For HgTe (zinc blende), the pressure yielding an elastic constant C11 of 65 GPa to within 2 GPa is sought. PBEsol calculations with Quantum ESPRESSO are used for this purpose. Calculations were restricted to 0, 2, 4 and 8 GPa.

At 2 GPa, a value of 62 GPa is obtained. As this value lies below the target and the direction of change is not yet known, a second run is performed at 4 GPa, giving 71 GPa. No setting meets the tolerance. The neighbouring settings 2 GPa and 4 GPa give results either side of the target of 65 GPa, but neither lies close enough. The nearer is 2 GPa, with 62 GPa, and a straight line between the two results reaches 65 GPa at about 2.7 GPa.